Adjusting the biaxial strain in its plane to set the mean nearest-neighbour distance of ScVTe10 (single layer)

In this section, the biaxial strain in its plane was sought at which the mean nearest-neighbour distance of ScVTe10 (single layer) reached 2.8436 Å to within 0.0008 Å. The runs were made with PBE in Quantum ESPRESSO 7.5. Only the settings -1.6, -0.8, 0, +0.8 and +1.6 % were open to calculation.

The first run, at 0 %, gave 2.8516 Å. The value obtained so far was too high. Since stretching a crystal usually moves its atoms apart, the next run used −0.8 %, which gave 2.8481 Å. The last two runs, joined by a straight line, pointed to about −1.83 %. The next run was therefore made at −1.6 %, the nearest setting available, and gave 2.8441 Å. It fell within the tolerance, so the search stopped at this point.